Which crystal, of 16 crystals of four elements, reaches a transverse speed of sound of 4.4 km/s, within 0.1 km/s? Candidates are calculated singly with MACE-MPA-0 in MACE.

Earlier calculations give the volume per atom of each candidate:

```json
[
  {"candidate": "BaSrPb2O6", "structure": "P4/mmm", "volume per atom (Å³)": 16.10},
  {"candidate": "Al6NiPt2Ru3", "structure": "Cmmm", "volume per atom (Å³)": 13.63},
  {"candidate": "Ta2InCuO6", "structure": "R32", "volume per atom (Å³)": 12.64},
  {"candidate": "Nb6AlSiC4", "structure": "P-6m2", "volume per atom (Å³)": 13.36},
  {"candidate": "MgHgSi2S6", "structure": "R3", "volume per atom (Å³)": 19.30},
  {"candidate": "Mg2TiGeO6", "structure": "R3", "volume per atom (Å³)": 10.36},
  {"candidate": "Zr2Hf4CN5", "structure": "Cm", "volume per atom (Å³)": 11.93},
  {"candidate": "Zr2V2SeS7", "structure": "Cm", "volume per atom (Å³)": 21.26},
  {"candidate": "La2AlFeO6", "structure": "Fm-3m", "volume per atom (Å³)": 11.62},
  {"candidate": "Sc2GaAuGe2", "structure": "Pmm2", "volume per atom (Å³)": 18.67},
  {"candidate": "ZrNbGe2O6", "structure": "Amm2", "volume per atom (Å³)": 14.53},
  {"candidate": "Al4Bi3AsO12", "structure": "R3m", "volume per atom (Å³)": 11.80},
  {"candidate": "Rb2K2Br2O", "structure": "I4/mmm", "volume per atom (Å³)": 34.44},
  {"candidate": "Zn3HgSe2S2", "structure": "P3m1", "volume per atom (Å³)": 23.63},
  {"candidate": "Cs2NbSbO6", "structure": "Fm-3m", "volume per atom (Å³)": 14.53},
  {"candidate": "NaNdBiI", "structure": "P4/mmm", "volume per atom (Å³)": 34.79}
]
```

Among crystals of four elements, a larger volume per atom has mostly gone with a lower transverse speed of sound in earlier results. The choice follows this trend.

1. First: Zn3HgSe2S2. Result: 2.1 km/s.
2. That is too low, so the next candidate has a smaller volume per atom: La2AlFeO6, at 11.62 Å³. It gives 3.9 km/s.
3. The last result is too low. A smaller volume per atom points to Mg2TiGeO6 (10.36 Å³), which gives 4.4 km/s.

Mg2TiGeO6 meets the target with 4.4 km/s, after three runs.